Which of 13 films that contain sulfur has an electron affinity of 1.887 eV, within 0.100 eV? The electron affinity is determined for one candidate at a time with GPAW using HSE06@PBE. The crystal structures used here had previously been relaxed with PBEsol.

Previous calculations have established the band gap for each candidate, and the table that follows gathers these results.

```
candidate,crystal structure,film,band gap (eV)
GeS2(110),I-42d,7.9 Å,3.03
Zn2TeS(11-20),P3m1,4.0 Å,3.88
GePbSeS(100),Pmn2_1,8.0 Å,1.38
HfSnS4(100),P2_1,18.6 Å,1.35
Zn2Cd2S3O(11-20),–,"8 Å, O at the surface",2.96
CdHgS2(11-20),R3m,6.2 Å,2.16
MgCdTeS(11-20),P3m1,8.6 Å,2.69
InAgS2(110),I-42d,8.2 Å,2.21
MgZnS2(11-20),R3m,5.8 Å,3.92
SnSeS(110),Imma,13.3 Å,1.21
Rb3Sr3C3S2O7F3(11-20),–,"8 Å, S at the surface",4.23
Rb2S3(100),Cmc2_1,11.0 Å,2.49
ZnGa2S4(101),–,"9 Å, S at the surface",3.22
```

Earlier results for films that contain sulfur point to a common trend: where the band gap is larger, the electron affinity is mostly smaller. This relation guided the choice of candidates.

Zn2TeS(11-20) is taken as the first candidate and yields 2.630 eV. The value lies above the target, which points to a candidate whose band gap is larger. For Rb3Sr3C3S2O7F3(11-20), with 4.23 eV, the result is 1.887 eV. The crystal thus satisfies the requirement, and the search concluded after two runs.